For CrWN2 (P-6m2), which biaxial strain in the (0001) plane gives a maximum atomic spin moment of 1.661 μB, to within 0.004 μB? Calculations with r2SCAN+rVV10, run in VASP, will tell us. The crystal structures had been relaxed with PBEsol before these calculations were carried out. The runs are restricted to -1.5, -1, -0.5 and 0 %, and no other settings can be used.

The first calculation is made at 0 % and gives 1.690 μB.

At the extreme setting the value is too high. With no setting further out to try, the search has to continue on the opposite side, and -0.5 % is the next candidate. Its result is 1.662 μB.

The target of 1.661 μB is met within the tolerance, and the search ends here.